# Selecting from aluminium-doped crystals by maximum gap near the Fermi level

We seek a crystal among 10 aluminium-doped crystals with a maximum gap near the Fermi level of 1.7 eV, within 0.1 eV. The maximum gap near the Fermi level is computed for one candidate at a time. The calculations use r2SCAN+D3(BJ) in VASP. The table gives the distance to the site's neighbours for each candidate. These values come from earlier calculations.

| candidate | crystal structure | defect | mean distance to neighbours (Å) |
|---|---|---|---|
| GeSiC2 | P-6m2 | Al-doped, cell of 36 atoms | 1.89 |
| Ga3InSe4 | P3m1 | Al-doped, cell of 32 atoms | 2.43 |
| Sn2SeS3 | P3m1 | Al-doped, cell of 24 atoms | 2.47 |
| MgSnO2 | Pm | Al-doped, cell of 24 atoms | 1.86 |
| ZnCdH4O4 | P2/m | Al-doped, cell of 40 atoms | 1.93 |
| SnC7 | P-43m | Al-doped, cell of 32 atoms | 1.82 |
| Ga3InSe3S | P3m1 | Al-doped, cell of 32 atoms | 2.42 |
| ZrSnS4 | P3m1 | Al-doped, cell of 24 atoms | 2.46 |
| As2Te3 | C2/m | Al-doped, cell of 30 atoms | 2.70 |
| PtSnSe2S2 | P3m1 | Al-doped, cell of 24 atoms | 2.51 |

Earlier results for aluminium-doped crystals show a pattern. Those with a larger distance to the site's neighbours mostly have a smaller maximum gap near the Fermi level. This guides the choice.

We start with Al-doped MgSnO2. The result is 1.4 eV. The value is too low. We choose Al-doped SnC7, whose distance to the site's neighbours is smaller, at 1.82 Å. It returns 1.7 eV. This crystal is the one we were looking for. The search ends.